The task is to find, among 12 films that contain tantalum, a crystal whose surface energy is 3.4 J/m² to within 0.1 J/m². Each candidate is calculated in turn with MACE-MPA-0, using MACE.

From earlier calculations we know the mean nearest-neighbour distance of each candidate, and these values are collected in the table that follows.

| candidate | crystal structure | film | mean nearest-neighbour distance (Å) |
|---|---|---|---|
| ZrTa4C5(010) | Immm | 6.8 Å | 2.184 |
| LiTaO3(11-20) | R3c | 7.7 Å | 1.911 |
| TaNbC(11-20) | P3m1 | 4.7 Å | 2.099 |
| TaAlO4(110) | I4_1md | 6.9 Å | 1.887 |
| TaMo2(001) | Cmcm | 4.5 Å | 2.662 |
| TaVC(11-20) | P3m1 | 4.5 Å | 2.018 |
| TaW2(001) | Fmmm | 13.5 Å | 2.768 |
| ScTaGe4(110) | F222 | 8.8 Å | 2.637 |
| LuTaO4(001) | P2/c | 7.9 Å | 1.950 |
| TaNbSb2(100) | Imm2 | 7.3 Å | 2.808 |
| Ta2NbO6(10-10) | P-3m1 | 9.4 Å | 1.989 |
| Ta2Co9W(0001) | R-3m | 18.4 Å | 2.500 |

The choice of candidates is guided by earlier results for films that contain tantalum, in which a larger mean nearest-neighbour distance mostly comes with a higher surface energy.

1. We begin the search with LiTaO3(11-20), obtaining a surface energy of 1.2 J/m².
2. Too low. A crystal with a larger mean nearest-neighbour distance should bring us closer, so we try TaW2(001) with 2.768 Å, which gives 3.4 J/m².

That makes this crystal the one sought, and no further candidates need to be checked.